For Ga3AlN4 (Pm), we look for the biaxial strain in the (001) plane that brings the band gap to 2.50 eV, within 0.01 eV. The runs are done with PBEsol in VASP. Runs can only be done at -3, -2, -1 and 0 %. Nothing in between is available.

The search begins at 0 %, with a result of 2.38 eV.

Run 1 was at an end of the available range. The value was too low. The search continues on the one remaining side. Setting -1 % gives 2.45 eV.

A straight line through the last two runs reaches the target at about -1.7 %. The nearest available setting is -2 %, which gives 2.51 eV.

That is close enough to the target of 2.50 eV, so the search stops here after three runs.